### Which of the crystals of three elements has the wanted density

Which of 11 crystals of three elements reaches a density of 4.388 g/cm³, within 0.100 g/cm³? r2SCAN+D3(BJ) calculations in GPAW test one candidate at a time.

Below, the mean atomic mass of each candidate, known in advance.

| candidate | mean atomic mass (u) |
|---|---|
| AlInO3 (R3m) | 37.96 |
| Na3BS3 (C2/c) | 25.14 |
| GePbBr6 (P312) | 94.91 |
| In2TeSe (P3m1) | 109.05 |
| Zn2PH (P-6m2) | 40.69 |
| Ga3As2P (Imm2) | 65.00 |
| GaInS2 (P-3m1) | 62.17 |
| WMoTe4 (Pmn2_1) | 131.70 |
| ZrSnSe4 (P-3m1) | 87.64 |
| Al2SeS (P-3m1) | 41.25 |
| ZnPS3 (C2/m) | 38.51 |

Among crystals of three elements, those whose mean atomic mass is higher have mostly shown a higher density in earlier results. The search uses this as a guide.

1. The search starts with GePbBr6, which gives 4.529 g/cm³.
2. To come down, the next choice is ZrSnSe4, whose mean atomic mass of 87.64 u is lower. It gives 5.648 g/cm³.
3. ZrSnSe4 breaks the rule of thumb and moves away from the target. Since mean atomic mass is not all that counts, the search goes on. To come down, the next choice is GaInS2, whose mean atomic mass of 62.17 u is lower. It gives 4.327 g/cm³.

This crystal fits the target, so the search stops here.